At which share of Pb replaced by Ge does the lattice parameter a of BaPb3 (R-3m) reach 7.25 Å, within 0.03 Å? This is determined here through r2SCAN calculations in VASP 6.6.1. The runs were restricted to 0, 22.2, 66.7, 77.8 and 100 %, and no other settings can be evaluated.

At 0 %, the initial calculation yields 7.39 Å. An extreme setting was used for the first run, and the resulting value exceeded the target. The remaining settings all lie on one side of it. Of these, 66.7 % came next and gave 7.04 Å. A straight line through the last two runs reaches the target at about 27 %. The nearest available setting, 22.2 %, gives 7.24 Å. The value is sufficiently close to the target of 7.25 Å, and the search is complete after three runs.